Which biaxial strain in the (0001) plane gives WMoTe4 (P-3m1) a density of 8.523 g/cm³? The tolerance is 0.020 g/cm³. Runs with rev-vdW-DF2 in VASP 6.6.1 settle this. The permitted settings are -1.5, -0.75, 0, +0.75 and +1.5 %. Runs at other settings are not possible.

The search starts at -1.5 %. The value there is 8.804 g/cm³. It is known that stretching a crystal usually lowers its density. The value reached so far is too high. The next run therefore uses 0 %. Its result is 8.607 g/cm³. A straight line through the two latest points reaches the target at roughly +0.64 %. The setting +0.75 % comes closest. The run there gives 8.512 g/cm³. The result matches the target of 8.523 g/cm³ within the tolerance. The search stops after three runs.